**Selection among crystals that contain sodium by effective electron mass**

Which of 12 crystals that contain sodium has an effective electron mass of 0.344 mₑ within 0.040 mₑ? Candidates are calculated one at a time with PBE+D3(BJ) in VASP. Structural relaxation was done separately, with PBE, prior to these calculations. Known band gaps of the candidates, from earlier calculations, are as follows.

```json
[
  {"candidate": "Na4GeCS6 (Cm)", "band gap (eV)": 1.29},
  {"candidate": "NaBiSeS (Pmn2_1)", "band gap (eV)": 0.92},
  {"candidate": "NaLiSe2 (P3m1)", "band gap (eV)": 0.33},
  {"candidate": "Na2Li2Se3S (P3m1)", "band gap (eV)": 0.48},
  {"candidate": "NaCu7O4 (C2/m)", "band gap (eV)": 0.77},
  {"candidate": "Na2Li4CdCl8 (I4/mmm)", "band gap (eV)": 4.19},
  {"candidate": "Na2Li2SeS3 (P3m1)", "band gap (eV)": 0.89},
  {"candidate": "Na4Li2CdCl8 (I4/mmm)", "band gap (eV)": 4.16},
  {"candidate": "Na3BiSe3 (P2_13)", "band gap (eV)": 1.84},
  {"candidate": "NaLi5CdCl8 (Immm)", "band gap (eV)": 4.18},
  {"candidate": "NaLiSeS (P3m1)", "band gap (eV)": 0.65},
  {"candidate": "NaLiS2 (P3m1)", "band gap (eV)": 1.16}
]
```

Guide for crystals that contain sodium: a larger band gap mostly means a larger effective electron mass, according to earlier results.

1. Na2Li4CdCl8 is calculated first. Its effective electron mass is 0.507 mₑ.
2. The result is above the target, so the next candidate has a smaller band gap: Na4Li2CdCl8, at 4.16 eV. It gives 0.508 mₑ.
3. The value for Na4Li2CdCl8 is further from the target than before, which the rule of thumb does not predict. Other factors besides the band gap apply, and the search proceeds. Since the value exceeds the target, Na3BiSe3 is chosen next for its smaller band gap of 1.84 eV. Result: 0.902 mₑ.
4. The rule of thumb fails for Na3BiSe3, whose result moved away from the target. The band gap is not the sole influence. Further candidates follow. To bring the value down, a crystal with a smaller band gap is taken: NaLiSe2, at 0.33 eV. Its result is 0.214 mₑ.
5. A straight line through the last two results places the target at a band gap of about 0.62 eV. Of the remaining candidates, NaLiSeS is nearest, at 0.65 eV, and gives 0.352 mₑ.

This crystal is the one sought. The search is complete.